# Searching crystals that contain gadolinium for a chosen elastic constant C13

Here the task was to find, among 10 crystals that contain gadolinium, a crystal with an elastic constant C13 of 92 GPa (tolerance 2 GPa). We worked through them one by one with MACE-MPA-0 calculations in MACE. Here is the formation energy for each candidate, as known from earlier calculations.

| candidate | structure | formation energy (eV/atom) |
|---|---|---|
| LaGdTeO2 | P3m1 | −3.009 |
| GdGa3B3 | R3m | 0.149 |
| GdGaGe | P-6m2 | −0.642 |
| LaGdSO2 | P3m1 | −3.264 |
| GdYN2 | P4/mmm | −1.691 |
| LaGdGe2Sn2 | I-4m2 | −0.506 |
| GdScO3 | P3m1 | −3.546 |
| KGdTe2 | R-3m | −1.448 |
| GdAl3Ni | I4mm | −0.571 |
| LaGdSeO2 | P3m1 | −3.204 |

The choice was guided by earlier results for crystals that contain gadolinium, where those with a higher formation energy mostly had a lower elastic constant C13.

1. We started with LaGdSO2, which gave 68 GPa.
2. With the result below the target, we chose GdScO3, which had a lower formation energy at −3.546 eV/atom, and got 93 GPa.

That matched 92 GPa, which made this the crystal we had been after.